We look among 13 crystals of space group P4/mmm that contain palladium for one whose elastic constant C44 is 61.7 GPa, to within 5.0 GPa. Each candidate is calculated separately with PET-OMAD-S in UPET.

Here is the formation energy of each candidate, known from earlier calculations:

```json
[
  {"candidate": "TaPd", "formation energy (eV/atom)": -0.315},
  {"candidate": "Y2InPdGe4", "formation energy (eV/atom)": -0.572},
  {"candidate": "NaScPd2", "formation energy (eV/atom)": -0.535},
  {"candidate": "Hf3Pd5", "formation energy (eV/atom)": -0.794},
  {"candidate": "PdPt", "formation energy (eV/atom)": -0.042},
  {"candidate": "VPd", "formation energy (eV/atom)": -0.219},
  {"candidate": "Ti3Pd5", "formation energy (eV/atom)": -0.631},
  {"candidate": "Y2InPdPb4", "formation energy (eV/atom)": -0.417},
  {"candidate": "K2PdBr4", "formation energy (eV/atom)": -1.267},
  {"candidate": "Cu2AgPd", "formation energy (eV/atom)": -0.031},
  {"candidate": "MgAuPd6", "formation energy (eV/atom)": -0.265},
  {"candidate": "Zr3Pd5", "formation energy (eV/atom)": -0.752},
  {"candidate": "ZnPdW6", "formation energy (eV/atom)": 0.239}
]
```

In earlier results for crystals of space group P4/mmm that contain palladium, formation energy and elastic constant C44 mostly rise together: a higher formation energy, a higher elastic constant C44. That tells us where to look. Hf3Pd5 first. Its elastic constant C44 is 55.7 GPa. The result is below the target, so we move to a higher formation energy. Zr3Pd5 has -0.752 eV/atom and gives 47.1 GPa. That is further off, although the formation energy of Zr3Pd5 pointed the other way. So the formation energy is only a guide. The search continues. Since that is too low, we pick a crystal with a higher formation energy, namely Ti3Pd5 at -0.631 eV/atom. It gives 62.5 GPa. That settles it. This crystal is the one looked for.